## Finding the pressure that gives GaAs (zinc blende) the change in volume per atom we want

For GaAs (zinc blende), we look for the pressure that brings the change in volume per atom to −1.59 %, within 0.10 %. Each run uses PBE in CP2K 2026.2. We can only run calculations at 0.5, 1, 1.5 and 2 GPa, so those are the settings we have to work with.

Running first at 2 GPa, we get −2.98 %.

Starting at an end of the range, we get a value that is too low. That leaves one direction to search in. 1 GPa comes next and gives −1.53 %.

Close enough: the result sits within the tolerance, so the search ends here.

Interpolating between our runs, exactly −1.59 % lies at about 1.041 GPa.